Locating a desired band gap among crystals of two elements

This search covered 14 crystals of two elements and sought a band gap of 4.098 eV, within 0.200 eV. Each candidate was calculated individually with B3LYP using Quantum ESPRESSO 7.5. Prior to these calculations, the structures were relaxed with PBEsol.

The mean atomic mass, already known for every candidate, is listed in the following table.

| candidate | structure | mean atomic mass (u) |
|---|---|---|
| MgS | wurtzite | 28.18 |
| Si3N4 | I-43d | 20.04 |
| AgCl | rock salt | 71.66 |
| CuBr | zinc blende | 71.72 |
| ZrC | zinc blende | 51.62 |
| LiH | rock salt | 3.97 |
| TiO2 | I4_1/amd | 26.62 |
| RbCl | CsCl type | 60.46 |
| CO2 | P4_12_12 | 14.67 |
| MgO | zinc blende | 20.15 |
| SiC | zinc blende | 20.05 |
| Si3N4 | P6_3/m | 20.04 |
| CaS | rock salt | 36.07 |
| CuCl | zinc blende | 49.50 |

Earlier results for crystals of two elements showed that those with a higher mean atomic mass mostly had a smaller band gap. This trend guided the choice of candidates.

1. The calculation for CaS, the first candidate, yielded 3.836 eV.
2. To raise the result, we selected TiO2, whose mean atomic mass of 26.62 u was lower, and obtained 3.978 eV.

This value fell within the tolerance, so the crystal was accepted and the search was concluded.